Search among crystals of space group Cmc2_1 for a specified minimum direct gap

Which of 12 crystals of space group Cmc2_1 has a minimum direct gap of 3.85 eV, within 0.20 eV, was determined by calculating the minimum direct gap of the candidates one by one with LDA in GPAW 26.7.0. All calculations were performed on geometries previously relaxed with PBEsol.

The table below summarizes the mean atomic mass of the candidates, which was known prior to the search.

| candidate | mean atomic mass (u) |
|---|---|
| Na2SiO3 | 20.3 |
| Ge2N2O | 37.9 |
| Li2SiO3 | 15.0 |
| Si2N2O | 20.0 |
| Ga3AsP2 | 57.7 |
| AlGa2N3 | 34.7 |
| MgGeO2 | 32.2 |
| GePbO2 | 78.0 |
| B2O3 | 13.9 |
| Li2GeO3 | 22.4 |
| Li2PbO3 | 44.8 |
| Ba2InSbSe5 | 100.7 |

Candidates were selected with the help of earlier results for crystals of space group Cmc2_1, which show that a higher mean atomic mass mostly coincides with a smaller minimum direct gap.

The search was started with B2O3, giving 8.62 eV.

A crystal with a higher mean atomic mass was required, since the result was too high. For GePbO2, with 78.0 u, the calculation yielded 1.66 eV.

Fitting a straight line to the last two results pointed to a mean atomic mass of about 57.8 u. Next was Ga3AsP2, with 57.7 u, the nearest available. Result: 1.04 eV.

The result for Ga3AsP2 moved away from the target, contrary to the rule of thumb, which indicates that the mean atomic mass is not the only factor. The search was nevertheless continued. A crystal with a lower mean atomic mass was required, since the result was too low. For Li2GeO3, with 22.4 u, the calculation yielded 3.77 eV.

This crystal matches the target of 3.85 eV within the tolerance and was accordingly taken as the result of the search.